# Selecting a crystal from crystals of space group Immm by its maximum zone-centre phonon frequency without LO shift

The aim of this numerical experiment is to find, among 11 crystals of space group Immm, one whose maximum zone-centre phonon frequency without LO shift is 563 cm⁻¹ within 20 cm⁻¹. The maximum zone-centre phonon frequency without LO shift is calculated with LDA in SIESTA, one candidate at a time.

The starting point is the volume per atom of the candidates, taken from earlier calculations and given in the following table.

| candidate | volume per atom (Å³) |
|---|---|
| KIn2Cl3 | 29.16 |
| Na2NiO2 | 11.65 |
| AgAu2 | 16.58 |
| RhP4 | 14.61 |
| SnPb2S3 | 24.64 |
| Sc2GaN3 | 10.45 |
| Sc2InN3 | 11.42 |
| Nb3RuO8 | 11.15 |
| SnPb2Se3 | 27.52 |
| YSc2N3 | 11.98 |
| KAg2Cl3 | 21.76 |

Among crystals of space group Immm, a larger volume per atom has in earlier results mostly gone together with a lower maximum zone-centre phonon frequency without LO shift. The search uses this to decide which candidate to try.

As the first candidate we take RhP4. Its maximum zone-centre phonon frequency without LO shift comes out at 297 cm⁻¹. Since the result lies below the target, we turn to a crystal with a smaller volume per atom, namely Sc2GaN3 at 10.45 Å³. It gives 611 cm⁻¹. The straight line through the last two results hits the target near 11.09 Å³ in volume per atom. Of the crystals left, Nb3RuO8 is nearest, with 11.15 Å³. It comes out at 775 cm⁻¹. The calculation for Nb3RuO8 does not follow the rule of thumb and leaves the value further from the target. The volume per atom is therefore not the sole factor, and the search continues. Because the last result is too high, we move to YSc2N3, whose volume per atom of 11.98 Å³ is larger. The calculation yields 562 cm⁻¹. This crystal thus meets the target within the tolerance, which concludes the search after four runs.